Tuning the band gap of YScSi2O7 (C2) by biaxial strain in the (001) plane

This entry seeks the biaxial strain in the (001) plane at which YScSi2O7 (C2) has a band gap of 4.68 eV. A deviation of 0.01 eV is accepted. The runs use PBE in GPAW 26.7.0. Each run must use one of the settings -1.5, -0.75, 0, +0.75 and +1.5 %.

The first run, at 0 %, gives 4.62 eV. The value is too low. One run gives no direction. The second run, at -0.75 %, yields 4.65 eV.

A straight line through the two latest points reaches the target at roughly -1.50 %. The setting -1.5 % comes closest. The run there gives 4.68 eV. The result matches the target of 4.68 eV within the tolerance. The search stops after three runs.